**Search for a target change in volume per atom among rhodium-doped crystals**

Which of 12 rhodium-doped crystals has a change in volume per atom of −1.117 %, within 0.200 %? The change in volume per atom is calculated with HSE06 in the unnamed code, one candidate at a time.

Earlier calculations give the distance to the site's neighbours for every candidate, as listed below.

```
candidate	crystal structure	defect	mean distance to neighbours (Å)
LiLa2FeO6	R-3	Rh-doped, cell of 40 atoms	1.92
BiFeO3	R3c	Rh-doped, cell of 40 atoms	2.13
WO3	P4/ncc	Rh-doped, cell of 32 atoms	1.86
Si3N4	P6_3/m	Rh-doped, cell of 42 atoms	1.94
SnS	Pnma	Rh-doped, cell of 32 atoms	2.41
Ag	fcc	Rh-doped, cell of 27 atoms	2.88
ZnS	wurtzite	Rh-doped, cell of 36 atoms	2.39
Ga2O3	C2/m	Rh-doped, cell of 30 atoms	2.03
WN	WC type	Rh-doped, cell of 36 atoms	2.34
SiN2	Pa-3	Rh-doped, cell of 48 atoms	1.98
MoN	P6_3/mmc	Rh-doped, cell of 32 atoms	2.30
Ti	hcp	Rh-doped, cell of 36 atoms	2.87
```

For rhodium-doped crystals, earlier results link the distance to the site's neighbours to the change in volume per atom: where the distance to the site's neighbours is larger, the change in volume per atom is mostly smaller. The choice of candidates follows this. Rh-doped ZnS comes first and gives a change in volume per atom of 0.411 %. The target lies below this value, so Rh-doped Ti, at a larger distance to the site's neighbours of 2.87 Å, is calculated next: −0.886 %. Too high, so the search moves to a larger distance to the site's neighbours. Rh-doped Ag, with 2.88 Å, gives −1.138 %. This is the crystal that was looked for, and the search ends.